Tuning the density of CaRh2 (cubic Laves) through the pressure

To find the pressure at which CaRh2 (cubic Laves) attains a density of 7.70 g/cm³, within 0.03 g/cm³, we performed a series of PBE calculations with VASP. Since runs are possible only at 0, 2.5, 5, 7.5 and 10 GPa, the answer is restricted to these values.

At 5 GPa, the initial run gives 7.83 g/cm³. It is known that pressure raises the density. As the current result was too high, this pointed to 0 GPa as the next setting, and the run there gave 7.55 g/cm³. A straight line through the last two results reaches the target at about 2.7 GPa. The nearest available setting is 2.5 GPa, which gives 7.69 g/cm³. The result is thus within the tolerance, and the search concluded after three runs in total.

The table below lists all of the runs described above in the order in which they were performed.

```
pressure (GPa),density (g/cm³)
5,7.83
0,7.55
2.5,7.69
```